The aim was a volume per atom of 23.820 Å³ for GaInAsP (Pmm2), within 0.030 Å³, by adjusting the pressure. All runs were r2SCAN calculations in VASP 6.6.1. I should mention that I'm limited to 0, 0.5, 1 and 2 GPa, and runs at any other setting aren't possible.

Starting at 0 GPa, I obtained 24.160 Å³.

So far the value had come out too high. As pressure lowers the volume per atom, the sensible next step was 1 GPa, and that run gave 23.829 Å³.

That falls within the tolerance, so no further runs were needed.